The aim is to identify the biaxial strain in the (0001) plane for which the volume per atom of ZrHfN2 (P-6m2) equals 11.629 Å³ to within 0.030 Å³. This is addressed by calculations with Quantum ESPRESSO at the LDA level. The settings accessible to the calculations are restricted to -1.6, -0.8, 0, +0.8 and +1.6 %.

The search is started at 0 %, which yields 11.352 Å³.

The last value was found to be too low. This points to the side of +1.6 %, because stretching a crystal usually gives it more volume, and a value of 11.633 Å³ was obtained with that setting.

The target value, 11.629 Å³, is thus reached within the tolerance, and the search was stopped.

By interpolating between the calculated points, a setting of about +1.577 % is estimated for a value of exactly 11.629 Å³.